The aim is to find the biaxial strain in its plane at which BiTeI (single layer) has a film height of 3.808 Å, within 0.005 Å. Method: PBE in GPAW. The available settings are -0.75, 0, +0.75 and +1.5 %, and no others can be run.

The first run, at 0 %, gives 3.776 Å.

That is too low, and one run does not show which way to go. A second run at −0.75 % gives 3.809 Å.

This meets the target of 3.808 Å within the tolerance, and the search ends after two runs.

An interpolation between the runs gives about −0.727 % for exactly 3.808 Å.